We have 12 films with (0001) faces and want the one whose work function is 4.302 eV, give or take 0.030 eV. Each candidate is calculated separately with PBEsol in Quantum ESPRESSO. Previous calculations have already provided the mean nearest-neighbour distance of all candidates, as shown here:

| candidate | crystal structure | film | mean nearest-neighbour distance (Å) |
|---|---|---|---|
| Sb(0001) | R-3m | 18.4 Å | 2.920 |
| ZrCu2P2(0001) | P-3m1 | 18.3 Å | 2.328 |
| Ta2Co9W(0001) | R-3m | 12.3 Å | 2.451 |
| Pb(0001) | – | 12 Å, Pb at the surface | 3.385 |
| Al2Ni9Ge(0001) | P-3m1 | 18.3 Å | 2.463 |
| Ti3Pb(0001) | P6_3/mmc | 9.5 Å | 2.784 |
| VSi2(0001) | P6_222 | 10.6 Å | 2.467 |
| Ti3Ag(0001) | P6_3/mmc | 9.6 Å | 2.802 |
| Ti(0001) | hcp | 11.5 Å | 2.745 |
| Zr3CN(0001) | R-3 | 21.1 Å | 2.225 |
| CuAu2(0001) | P-3m1 | 19.8 Å | 2.653 |
| Ni3Sn(0001) | P6_3/mmc | 4.2 Å | 2.470 |

Looking at earlier results for films with (0001) faces, the ones with a larger mean nearest-neighbour distance mostly show a smaller work function, so the mean nearest-neighbour distance serves as a guide in the choice. The calculation for CuAu2(0001), the first candidate, gives 4.982 eV. That is too high, so the next candidate should have a larger mean nearest-neighbour distance: Pb(0001), with 3.385 Å. It gives 3.808 eV. Too low. A smaller mean nearest-neighbour distance should help, so Sb(0001) is next, with a mean nearest-neighbour distance of 2.920 Å, and it gives 4.289 eV. So this crystal is the one, found after three runs.